Search for CdO (CsCl type): at what pressure is the volume per atom equal to 11.6 Å³, within 0.1 Å³? Each run is a PET-OMAD-S calculation in UPET. Runs are available only at 0, 3, 6 and 12 GPa.

Starting at 0 GPa gives 12.0 Å³.

So far the value is too high. The search moves to 6 GPa because pressure lowers the volume per atom. Result: 11.6 Å³. This is within the tolerance. The search ends.